Search over pressure for a target volume per atom of Al4Ni3Pt (R3)

Wanted is the pressure at which the volume per atom of Al4Ni3Pt (R3) comes to 12.915 Å³, give or take 0.020 Å³. The answer comes from calculations with CHGNet 0.3.0 in the chgnet package. Runs are possible only at 0, 1.5, 3 and 6 GPa.

The first run, at 0 GPa, gives 13.136 Å³. So far the value is too high. It is known that pressure lowers the volume per atom. This points to 1.5 GPa as the next setting. The result is 13.030 Å³.

By a straight line through the last two results, the target lies at about 3.1 GPa. The nearest setting available is 3 GPa. There the result is 12.915 Å³. This lies within the tolerance. The search ends after three runs.